The aim was to find the pressure at which the lattice parameter c of ZrHf2Se6 (P-31m) came to 5.93 Å, within 0.02 Å. The runs used PBE+D3(BJ) in VASP 6.6.1. Only a fixed set of settings was available for the simulations: 0, 1.5, 3 and 6 GPa.

Starting at 0 GPa, the calculation returned 6.07 Å. With the current value too high, the search drew on a basic fact: pressure usually shortens the lattice parameters. Following it, the next run was made at 3 GPa and gave 5.84 Å. A straight line through the last two runs reached the target at about 1.8 GPa. The nearest available setting was 1.5 GPa, which gave 5.94 Å. With that, the target of 5.93 Å was met, and the search stopped.

Each run mentioned above is listed here in the order in which it was done.

```
pressure (GPa),c (Å)
0,6.07
3,5.84
1.5,5.94
```